Using AM05 in VASP, we searched for the pressure that brings the density of states near the Fermi level of CoMo2 (fluorite) to 1.30 states/eV per atom, with a tolerance of 0.01 states/eV per atom. The calculations could only be carried out at 0, 4, 8 and 16 GPa, so the answer has to be read from these settings.

We began at 16 GPa and obtained 1.16 states/eV per atom.
Since the first result was too low and had come from a setting at the edge of the range, every remaining candidate lay on a single side of it. The search moved to 8 GPa, and this run gave 1.22 states/eV per atom.
Following a straight line through the previous two results, we expected to meet the target at about -2.7 GPa. The closest available setting, 0 GPa, gave 1.29 states/eV per atom.
The result matches the target of 1.30 states/eV per atom within the tolerance, and with three runs made the search was finished.